**Worked exercise: setting the density of SiGe15 (Pm) through the pressure**

We wanted to find the pressure at which the density of SiGe15 (Pm) came to 5.25 g/cm³, within 0.01 g/cm³, and answered this with PET-MAD-S 1.6 calculations in UPET. Runs could be carried out only at 0, 1, 2 and 3 GPa, so the search was restricted to these settings.

A first run was made at 0 GPa. It gave 5.09 g/cm³.

At this stage the value was too low. It is known that pressure raises the density. The search therefore continued with 1 GPa, and the result was 5.17 g/cm³.

Treating the last two results as lying on a straight line gave an estimate of about 2.0 GPa, so the next run was made at 2 GPa, yielding 5.25 g/cm³.

With the result inside the tolerance around the target of 5.25 g/cm³, the search finished after three runs.

For reference, the runs were tabulated as follows, in the sequence in which they were performed.

```
pressure (GPa)	density (g/cm³)
0	5.09
1	5.17
2	5.25
```